# Searching crystals of space group C2 for a crystal with a target formation energy

The task was to identify, among 11 crystals of space group C2, a crystal with a formation energy of −0.4195 eV/atom ± 0.0500 eV/atom. I calculated candidates one by one using PBEsol in VASP. For each candidate, the volume per atom from earlier calculations is as follows.

```
candidate      volume per atom (Å³)
Na6HS2Cl                      25.46
SnC2O6                         9.88
ZnAl4CdSe8                    24.43
ZrTi5C2N2                     11.87
KInP2O7                       16.09
ZrHf5O2                       16.79
Mg2Ag4SiGeTe8                 30.70
Zn2Cd2Te3Se                   29.37
Ta4AsP3                       15.86
Mg2Ge2SbAs3                   26.13
AlGa3Ag4S8                    20.86
```

I guide the choice by a trend seen in earlier results for crystals of space group C2: those with a larger volume per atom mostly have a higher formation energy.

Starting candidate: Na6HS2Cl, result −0.9034 eV/atom. To bring the value up, I picked Mg2Ag4SiGeTe8, with a larger volume per atom (30.70 Å³), and got −0.2184 eV/atom. By a linear estimate from the last two results, the target corresponds to a volume per atom near 29.16 Å³. The closest candidate left is Zn2Cd2Te3Se, at 29.37 Å³. It gave −0.4339 eV/atom. That matches the target of −0.4195 eV/atom within the tolerance, so this is the crystal I was after.